# CoNi2Pd (C2/m): adjusting strain along [100] under uniaxial stress to obtain a required density

At which strain along [100] under uniaxial stress does the density of CoNi2Pd (C2/m) reach 9.61 g/cm³, within 0.01 g/cm³? This is determined here through PBE calculations in the unnamed plane-wave code. Only the settings -1, 0, +1 and +2 % are accessible to the calculations.

Starting at 0 %, the value obtained is 9.65 g/cm³. At this stage the result is too high. It is known that stretching a crystal usually lowers its density. The search therefore moves to +2 %, where the value is 9.56 g/cm³. From the last two runs, a linear estimate puts the target at approximately +0.9 %. The nearest setting that can be used is +1 %, which gives 9.61 g/cm³. The value is sufficiently close to the target of 9.61 g/cm³, and the search is complete after three runs.